# A target shear modulus among crystals that contain strontium

We searched 14 crystals that contain strontium for one with a shear modulus of 22.12 GPa, within 3.00 GPa, computing the shear modulus of each candidate in turn with PBEsol in Quantum ESPRESSO 7.5. For each candidate the formation energy is already known from earlier calculations:

| candidate | formation energy (eV/atom) |
|---|---|
| SrHCl (P6_3/mmc) | -1.580 |
| Sr4SO3 (Pm-3m) | -2.461 |
| SrMoO3 (cubic perovskite) | -2.520 |
| Sr3GeSe4 (Pm-3m) | -1.541 |
| NaSrAs (half-Heusler) | -0.841 |
| SrCaBrN (P2/m) | -1.485 |
| BaSrLi2P2 (Imm2) | -0.967 |
| SrAl2Te4 (I422) | -0.804 |
| Sr2MgSO6 (Fm-3m) | -2.307 |
| BaSrGe (half-Heusler) | -0.481 |
| BaSrZr2O6 (Pmm2) | -3.352 |
| SrTiO3 (cubic perovskite) | -3.277 |
| SrSnO3 (cubic perovskite) | -2.284 |
| SrSi2 (P4_332) | -0.418 |

Since crystals that contain strontium with a higher formation energy have mostly shown a lower shear modulus in earlier results, the candidates are chosen with this in mind. For BaSrLi2P2, the first candidate, the shear modulus is 33.77 GPa. The result exceeds the target, so the next choice was SrAl2Te4, with its higher formation energy of -0.804 eV/atom. It gives 17.41 GPa. The value is below the target, and the next candidate therefore has a lower formation energy. For NaSrAs, with -0.841 eV/atom, the result is 17.59 GPa. Taken together, the results so far and the rule guiding the search place the wanted crystal at a formation energy between -0.967 eV/atom and -0.841 eV/atom, but none of the remaining untried candidates falls in that range. The closest result was that of NaSrAs, at 17.59 GPa, so the search ends here after three runs without a match.